We want to find the biaxial strain in the (0001) plane at which Cu2TeSe (P-6m2) has a density of 7.308 g/cm³, give or take 0.005 g/cm³. To do so, we run calculations with PBE in the unnamed code. It helps to keep in mind that the calculations cover just -3, -2, -1 and 0 %, and nothing beyond these settings.

We begin at 0 %, which gives 7.265 g/cm³. With the current result too low, physics offers a clear hint: stretching a crystal usually lowers its density. Following that hint, the search moves to −2 %, which gives 7.345 g/cm³. A linear estimate from the last two runs puts the target near −1.1 %. The nearest setting we can use is −1 %, and it yields 7.311 g/cm³. At −1 % we get 7.311 g/cm³, close enough to 7.308 g/cm³. The search is complete after three runs.